**Among crystals that contain yttrium, one crystal with the wanted formation energy**

Calculations with PBE in VASP are made for one candidate after another, to find which of 10 crystals that contain yttrium has a formation energy of −2.5094 eV/atom within 0.1000 eV/atom. The volume per atom of every candidate is known from previous calculations and is tabulated as follows.

```
candidate,volume per atom (Å³)
LaYGa2O6 (P4/mmm),11.64
YTaSi2O8 (I-4),10.19
YScAl2O6 (P3m1),11.08
LaYTi2O6 (P4/mmm),12.05
Y5Co4Si6 (Immm),17.60
YFeNi3B (P6/mmm),12.62
YFe4Ge2Sn4 (I-42m),17.99
LiYF4 (R-3m),13.15
YGaIn2O6 (R3),12.82
LaYRu4Sb4 (C2/m),21.79
```

Previous calculations on crystals that contain yttrium show a tendency for the formation energy to be higher when the volume per atom is larger, and this informs the selection.

The calculation for YTaSi2O8, the first candidate, gives a formation energy of −2.9003 eV/atom. The result falls short of the target, so the search turns to a larger volume per atom. With LaYGa2O6, whose volume per atom is 11.64 Å³, the value is −2.5224 eV/atom. This crystal is the one sought, and the search ends here.